### Finding the pressure that gives VWN2 (Pmm2) the wanted lattice parameter b

I want to find the pressure at which VWN2 (Pmm2) has a lattice parameter b of 2.804 Å, to within 0.001 Å. The runs use PET-MAD-S 1.6 in UPET. The setup allows runs at 0, 2.5, 5 and 10 GPa, with no settings in between or beyond these.

The run at 0 GPa comes out at 2.820 Å. So far the result is too high. It is known that pressure usually shortens the lattice parameters. That points to 5 GPa as the next setting, and it gives 2.804 Å. That meets the target: at 5 GPa the value is 2.804 Å, close enough to 2.804 Å. The search took two runs.